# Crystals that contain hafnium: picking a crystal with the desired band gap

The task is to find, among 14 crystals that contain hafnium, one whose band gap is 3.43 eV within 0.20 eV. The band gap comes from PBE calculations in ABINIT, run for one candidate at a time.

Here is the mean atomic mass for all candidates, which was known beforehand.

```
candidate            mean atomic mass (u)
HfVMnOs (F-43m)                     118.7
HfTiSiGeO8 (I-4m2)                   37.9
Hf3SnO8 (Pmm2)                       65.2
HfGeO4 (I4_1md)                      52.5
HfNi5 (F-43m)                        78.7
Ba2HfTe4 (I4/mmm)                   137.7
HfO2 (P4_2/nmc)                      70.2
ZrHfN2 (P4/mmm)                      74.4
HfH2 (fluorite)                      60.2
HfSi3O8 (C2/m)                       32.6
HfNF (half-Heusler)                  70.5
ZrHfS4 (P-4m2)                       66.3
HfWN2 (Pmm2)                         97.6
Li6Hf2O7 (C2/c)                      34.0
```

In earlier results for crystals that contain hafnium, the mean atomic mass and the band gap mostly move in opposite directions. A higher mean atomic mass therefore points to a smaller band gap, and that guides the choice. I started with ZrHfN2 and got a band gap of 0.00 eV. The result is below the target, so I moved to a crystal with a lower mean atomic mass, namely HfSi3O8 at 32.6 u. It gives 3.49 eV. That is within the tolerance, so this crystal is the one being looked for.